We want to find the strain along [010] under uniaxial stress at which the mean nearest-neighbour distance of LiTaGeO5 (C2/c) comes to 1.8330 Å, to within 0.0008 Å, using PBEsol calculations in VASP. The available settings are -1.2, 0, +1.2 and +2.4 %, and any answer must come from this list.

The search begins at 0 %, with a result of 1.8292 Å. Our current value was too low. Physics helps here: stretching a crystal usually moves its atoms apart. That fixes the side of the next setting, +1.2 %, and the run there gave 1.8334 Å. That result falls inside the tolerance, and the search ends after two runs. Between the runs, an interpolation suggests that 1.8330 Å would be hit at about +1.09 %.